## Shear strain between [0001] and [1-100] as a means of setting the c-axis lattice thermal conductivity at 300 K of CdS (wurtzite)

The aim here is to find the shear strain between [0001] and [1-100] for which CdS (wurtzite) has a c-axis lattice thermal conductivity at 300 K of 14.26 W/(m K), within 0.07 W/(m K), using PET-OMat-S+D3(BJ) calculations in UPET. Runs are limited to 0, +0.75, +1.5 and +2.25 %, and no intermediate settings are available.

We begin at +2.25 %, which gives 12.85 W/(m K).

A value that is too low at the outermost setting leaves only one direction for the search. The next run therefore used +1.5 %, and the value obtained was 13.00 W/(m K).

The change was in the right direction but too small, so we move further to 0 % and obtain 14.29 W/(m K).

The result is within the tolerance of the target value, so no further runs are needed.

The runs described above are listed in the table below in the order in which they were carried out.

\begin{tabular}{lr}
\hline
strain (\%) & c-axis lattice thermal conductivity at 300 K (W/(m K)) \\
\hline
2.25 & 12.85 \\
1.5 & 13.00 \\
0 & 14.29 \\
\hline
\end{tabular}